## Value of the strain along [0001] under uniaxial stress for a chosen transverse strain in TiCoSi (P-62m)

For TiCoSi (P-62m), the strain along [0001] under uniaxial stress is sought at which the transverse strain comes to 0.525 % within 0.050 %. The runs use PBEsol in VASP 6.6.1. Calculations are available only at the following settings: -1.5, -0.75, +0.75 and +1.5 %.

At -0.75 %, the first run yields 0.252 %.

The result is too low, and because a crystal that is stretched in one direction usually shrinks across it, the next setting is -1.5 %. It yields 0.520 %. The result meets the target of 0.525 % within the tolerance, so no further run is needed. The search took two runs.